Calculations with PBE in VASP 6.6.1 were used to find the biaxial strain in the (110) plane at which Cu (fcc) attains a density of 9.05 g/cm³, within 0.03 g/cm³. Results can be obtained at -3, -1.5, 0, +1.5 and +3 %, and at no other settings.

The first run, at 0 %, gave 8.81 g/cm³. Because stretching a crystal usually lowers its density, a value that is too low indicates on which side the next setting should lie. Accordingly, -1.5 % was tried, with a result of 8.93 g/cm³. A straight line through the last two runs reaches the target at about -3.0 %. The nearest available setting, -3 %, gave 9.04 g/cm³. The value agrees with the target of 9.05 g/cm³ within the tolerance, and the search was therefore stopped after three runs.